**Choosing the biaxial strain in the (0001) plane for WC (WC type) to reach a set minimum optical phonon frequency**

We want to find the biaxial strain in the (0001) plane at which WC (WC type) has a minimum optical phonon frequency of 607 cm⁻¹, allowing a tolerance of 2 cm⁻¹. The calculations use PET-OMat-S in UPET. The available settings for this search are -3, -2, -1 and 0 %, so the answer has to be taken from these alone.

Starting at 0 %, we obtain 566 cm⁻¹. With the first run at the extreme setting and its value too low, there is no room to move outward. The search proceeds with −2 % and obtains 593 cm⁻¹.

Based on a linear estimate through the last two runs, the target should lie at about −3.0 %. At −3 %, the nearest available setting, the result is 607 cm⁻¹. This lies within the tolerance, which completes the search.